Target: a density of 4.69 g/cm³ for ZrTiO4 (Pmmm), within 0.01 g/cm³, set by strain along [010] under uniaxial stress. Runs use SevenNet-l3i5 in SevenNet. The choice of setting is restricted to -2.4, -1.2, 0, +1.2 and +2.4 %.

At 0 %, the first result is 4.65 g/cm³. The value so far is too low. Since stretching a crystal usually lowers its density, the next setting is −2.4 %, which gives 4.73 g/cm³. The last two runs, joined by a straight line, reach the target at about −1.2 %. The run at −1.2 %, the nearest setting, yields 4.69 g/cm³. The target 4.69 g/cm³ is met within the tolerance, which ends the search after three runs.